Among 12 crystals of space group Pm that contain nitrogen, we search for one with an effective electron mass of 0.27 mₑ within 0.04 mₑ, calculating each candidate separately with PBE in GPAW. Earlier calculations provide the minimum direct gap of each candidate, as listed below.

| candidate | minimum direct gap (eV) |
|---|---|
| Ge3Sn3N8 | 0.537 |
| AlGaIn2N4 | 0.815 |
| SiGe2Sn3N8 | 0.855 |
| Zr3Si3N8 | 1.943 |
| ZrSi2Ge3N8 | 2.184 |
| ZrSi5N8 | 2.684 |
| Hf3Si3N8 | 2.228 |
| Ge5SnN8 | 1.259 |
| Si5PbN8 | 1.661 |
| Y3Sc2In3N8 | 1.378 |
| GeSn2N4 | 0.334 |
| V3In3N8 | 1.355 |

For crystals of space group Pm that contain nitrogen, earlier results show that a larger minimum direct gap mostly goes with a larger effective electron mass, and the choice of candidates followed this trend. The first candidate is ZrSi2Ge3N8, and its effective electron mass comes out as 0.41 mₑ. This is too high, so a crystal with a smaller minimum direct gap is next: Zr3Si3N8, whose minimum direct gap is 1.943 eV. It gives 0.87 mₑ. Zr3Si3N8 moves the result away from the target instead of closer, so other factors besides the minimum direct gap matter. The search goes on. Since the value is too high, the next candidate is SiGe2Sn3N8, with a smaller minimum direct gap of 0.855 eV. Its result is 0.19 mₑ. The value lies below the target. The next candidate, Ge5SnN8, has a larger minimum direct gap of 1.259 eV and gives 0.20 mₑ. This is too low, so a crystal with a larger minimum direct gap is next: Y3Sc2In3N8, whose minimum direct gap is 1.378 eV. It gives 0.25 mₑ. This crystal is therefore the one the search was looking for.